# Crystals that contain cadmium: screening by band gap

Which of these 12 crystals that contain cadmium reaches a band gap of 2.0 eV within 0.1 eV? Running them in turn with HSE06 in VASP. Crystal structures: relaxed with PBEsol first. The values here were calculated on those. Mean atomic mass for all candidates, known beforehand:

\begin{tabular}{lr}
\hline
candidate & mean atomic mass (u) \\
\hline
Be3CdTe3Se (Pmm2) & 75.15 \\
CdSn4Se5 (I4/m) & 98.21 \\
MgZn3Cd2O6 (R3) & 45.10 \\
Cd3BN3 (P4/mmm) & 55.72 \\
TiCdSb2 (R3m) & 100.95 \\
Cd2WMoO8 (P2) & 52.72 \\
Sc2CdS4 (spinel) & 47.22 \\
ZnCd2HgS4 (Amm2) & 77.38 \\
Cd2TeSe (Pmc2\_1) & 107.85 \\
CdRh2O4 (spinel) & 54.60 \\
MgZnCd2Te4 (Cm) & 103.11 \\
Cd2SeS (R3m) & 83.96 \\
\hline
\end{tabular}

Earlier results on crystals that contain cadmium: as the mean atomic mass rises, the band gap mostly falls. A higher mean atomic mass usually means a smaller band gap. This guides which candidate to try. First candidate: Cd3BN3. Band gap: 0.0 eV. This is below the target, so a crystal with a lower mean atomic mass is next: Sc2CdS4, with 47.22 u. It gives 1.9 eV. This crystal is the one we wanted. Search done after two runs.